Calculations with PBE in GPAW were used to find the strain along [0001] under uniaxial stress at which the volume per atom of Si6Ge9Sn (P3m1) came to 23.31 Å³, to within 0.01 Å³. Runs were available for -0.5, 0, +0.5 and +1 %, and only for these.

The search began at 0 %, which gave 23.18 Å³.
The result up to this point was too low, and stretching a crystal usually gives it more volume. The search accordingly moved to +1 %, where the value was 23.31 Å³.
This was within the tolerance, and the search ended after two runs.